This section determines the strain along [0001] under uniaxial stress for which the uniaxial stress of ZrTi2N3 (P-3m1) is 1.8 GPa within 0.4 GPa. All runs use PET-OMAD-S in UPET 0.3.1. Runs are available at -1.5, -0.75, +0.75 and +1.5 % and at no intermediate or further settings.

The run at −0.75 % is the first and gives −2.0 GPa.

It is known that more stretching needs more tensile stress. With the current value too low, this points to +0.75 % as the next setting. The run gave 2.0 GPa.

This is sufficiently close to the target of 1.8 GPa, so the search ends after two runs.

An interpolation between the runs gives about +0.675 % for exactly 1.8 GPa.